Screening crystals of three elements for a target Young's modulus

This search covers 11 crystals of three elements. We seek a Young's modulus of 55.5 GPa within 8.0 GPa. Each candidate is calculated in turn with SevenNet-0+D3(BJ) in SevenNet 0.13.0. Earlier calculations provide the following values of volume per atom.

```
candidate     structure  volume per atom (Å³)
HfPtSe4            P2/m                  21.7
Mg5SeS4            Imm2                  22.9
Li3PSe4           I-42m                  22.1
GaSBr              Pmmn                  23.5
BaSrF4             Imma                  18.5
HfGeO4               Pc                  10.5
Mo2TeS3            Imm2                  19.5
CaHfBr6            Pmma                  27.5
Ga2In3Sb5            C2                  32.4
ZrPdGe     half-Heusler                  19.0
Al3InO6              R3                   9.5
```

In earlier results for crystals of three elements, a lower Young's modulus mostly comes with a larger volume per atom. Candidates are chosen with this in mind.

The first candidate is CaHfBr6. Its Young's modulus comes out at 27.1 GPa. Below the target, the search moves to a smaller volume per atom and takes GaSBr (23.5 Å³). This gives 40.8 GPa. A straight line gives about 19.2 Å³ for the volume per atom. Among the remaining crystals, ZrPdGe (19.0 Å³) is nearest. The result is 51.8 GPa. ZrPdGe meets the target of 55.5 GPa with 51.8 GPa. This took three runs.